Searching crystals that contain niobium for a chosen maximum zone-centre phonon frequency without LO shift

In this example, the question is which of 12 crystals that contain niobium has a maximum zone-centre phonon frequency without LO shift of 390.81 cm⁻¹, within 30.00 cm⁻¹. We calculate the maximum zone-centre phonon frequency without LO shift for one candidate at a time, using SevenNet-l3i5 in SevenNet 0.13.0.

From earlier calculations we already know the volume per atom of each candidate. The table lists them.

| candidate | structure | volume per atom (Å³) |
|---|---|---|
| Ba2TiNbO6 | Fm-3m | 13.7 |
| Li2NbSbO6 | R-3 | 11.0 |
| HfNb2C3 | P-3m1 | 11.8 |
| YNbO4 | I-4m2 | 15.3 |
| Cs4NbGaBr12 | R-3m | 40.1 |
| NbCu | CsCl type | 15.3 |
| TaNbSi4 | Amm2 | 15.2 |
| MgNb2Pb3O9 | P-3m1 | 13.8 |
| KNb2BiO6 | P4/mmm | 13.6 |
| TaNbVN3 | P3m1 | 10.1 |
| TiNb | Cmmm | 17.7 |
| TaNb3Se8 | P2/m | 22.5 |

What do earlier results for crystals that contain niobium tell us? Mostly, a larger volume per atom goes together with a lower maximum zone-centre phonon frequency without LO shift, and we will let this guide the choice. We begin with TaNbVN3. Its calculated maximum zone-centre phonon frequency without LO shift is 855.23 cm⁻¹. Because the result is too high, we choose TaNb3Se8, whose volume per atom of 22.5 Å³ is larger. Its result is 257.48 cm⁻¹. Next, we draw a straight line through the last two results. It meets the target near a volume per atom of 19.7 Å³, so we take TiNb, the closest remaining candidate at 17.7 Å³, and get 176.15 cm⁻¹. The result for TiNb moved away from the target, against the rule of thumb. So volume per atom is not all that counts, and the search continues. Because the result is too low, we choose HfNb2C3, whose volume per atom of 11.8 Å³ is smaller. Its result is 585.26 cm⁻¹. From the last two results, a linear estimate points to a volume per atom of roughly 14.6 Å³. We try TaNbSi4, whose volume per atom of 15.2 Å³ is nearest, and obtain 396.96 cm⁻¹. Here we have found the crystal we wanted, after five runs.